**Screening of crystals that contain tin for a set volume per atom**

LDA calculations in VASP 6.6.1 are run one candidate at a time to find which of 11 crystals that contain tin has a volume per atom of 28.79 Å³, within 0.70 Å³.

Known values of mean atomic mass for all candidates are as follows.

| candidate | structure | mean atomic mass (u) |
|---|---|---|
| BaZr2SnO6 | Pmm2 | 53.4 |
| SiSn | Pnnm | 73.4 |
| Cu5AgSn2 | Pm | 82.9 |
| BaCaSn2O6 | P4/mmm | 51.1 |
| Ni5AgSn2 | Pm | 79.8 |
| Cd2GeSnO6 | R3 | 51.2 |
| SiSnPb2O8 | Immm | 57.4 |
| GeSn9 | R3m | 114.1 |
| Cu3Ag2AuSn2 | Pm | 105.1 |
| Ba2TiSnO6 | P4mm | 53.7 |
| Zr2GeSnO8 | Immm | 41.8 |

In earlier results for crystals that contain tin, crystals with a higher mean atomic mass mostly show a larger volume per atom, and the candidates are chosen accordingly.

1. First, Cd2GeSnO6 is calculated, giving 11.86 Å³.
2. Cu3Ag2AuSn2 follows, as its mean atomic mass of 105.1 u is higher and the last result was too low. The result is 15.65 Å³.
3. Since the result is too low, GeSn9 is chosen for its higher mean atomic mass (114.1 u). It gives 32.70 Å³.

Across three runs, the search did not find the wanted crystal. Going by the results and the guiding rule, its mean atomic mass ought to be between 105.1 u and 114.1 u. None of the untried candidates is in that range. The closest result came from GeSn9, at 32.70 Å³.